The question is which of 13 crystals of space group I4mm that contain carbon reaches a bulk modulus of 318 GPa to within 2 GPa. Candidates are calculated one after another with PBEsol in the unnamed code. The table below lists the formation energy of each candidate, taken from earlier calculations.

| candidate | formation energy (eV/atom) |
|---|---|
| Nb2VCN2 | -0.941 |
| Ti2NbC2N | -1.159 |
| TaNbMoC3 | -0.417 |
| HfTaNbC3 | -0.782 |
| Zr2NbCN2 | -1.384 |
| Ti2VC2N | -1.122 |
| TaNbVC3 | -0.572 |
| TiTaVC3 | -0.706 |
| Ti2MoCN2 | -1.124 |
| Ti2NbCN2 | -1.406 |
| TiTaNbC3 | -0.786 |
| Ti2VCN2 | -1.372 |
| HfTi2CN2 | -1.601 |

Among crystals of space group I4mm that contain carbon, earlier calculations indicate that a higher formation energy usually goes with a higher bulk modulus, and the search is guided accordingly.

First to be calculated is Ti2VC2N, with 296 GPa.

Too low. Moving to a higher formation energy, the search takes TiTaVC3, whose formation energy is -0.706 eV/atom, and obtains 308 GPa.

The result falls short of the target. The next candidate therefore has a higher formation energy: TaNbVC3 (-0.572 eV/atom), which gives 319 GPa.

That identifies the crystal in question, and the search stops here.